Goal: among 9 crystals of space group P4/mmm, find one whose longitudinal speed of sound is 5.9 km/s within 0.1 km/s. Method: PBEsol calculations in VASP 6.6.1, one candidate after another. Each candidate's volume per atom is known from earlier calculations. The values are:

| candidate | volume per atom (Å³) |
|---|---|
| NiAgIr2 | 13.80 |
| In2Pd | 20.80 |
| AlRh2Ir | 13.58 |
| Ba2HfTiO6 | 13.48 |
| Ta2Al5Rh | 15.50 |
| In2CoNi | 14.78 |
| ZrHfN2 | 11.56 |
| FeNiSi4 | 12.74 |
| CsNaI2 | 47.07 |

The choice is guided by earlier results for crystals of space group P4/mmm. In these, the crystals with a larger volume per atom mostly have a lower longitudinal speed of sound. We start with Ba2HfTiO6, which gives 6.6 km/s. Too high. Following the rule of thumb, we pick In2Pd, with a larger volume per atom of 20.80 Å³. The result is 3.5 km/s. Linear estimate: a volume per atom of about 15.13 Å³. Nearest candidate left: In2CoNi, with 14.78 Å³. Result: 4.7 km/s. The result is below the target. The next choice is a crystal with a smaller volume per atom: AlRh2Ir, at 13.58 Å³. It gives 5.8 km/s. This result is within the tolerance, so this is the crystal being sought.